Tuning the density of SiO2 (rutile) by pressure

For SiO2 (rutile), the pressure is varied until the density comes within 0.005 g/cm³ of 4.178 g/cm³, with each setting calculated in GPAW 26.7.0 at the PBEsol level. The available settings are limited to 0, 2.5, 5 and 7.5 GPa, and no runs are possible at other values.

The first run is made at 7.5 GPa and gives 4.284 g/cm³. The next setting is 5 GPa, since the value so far is too high and pressure raises the density. The run with 5 GPa returns 4.251 g/cm³. A linear estimate places the target at about −0.5 GPa. Since 0 GPa is the nearest setting available, the next run is made there, with a result of 4.181 g/cm³. The target is thereby met within the tolerance, so no further runs are made.